At which biaxial strain in the (001) plane does the in-plane stress of AlGaO3 (Cm) come to −2.5 GPa, within 0.5 GPa? This is determined from PBEsol calculations carried out in VASP 6.6.1. The available runs are restricted to -1.5, -0.75, +0.75 and +1.5 %, and no intermediate settings can be computed.

The initial run is made at +0.75 % and yields 2.6 GPa. The current value is too high. It is known that more stretching needs more tensile stress. The search therefore moves to −0.75 %, which yields −2.6 GPa. Since this is within the tolerance, the search terminates here, having required two runs. If the runs are interpolated, exactly −2.5 GPa is reached at roughly −0.721 %.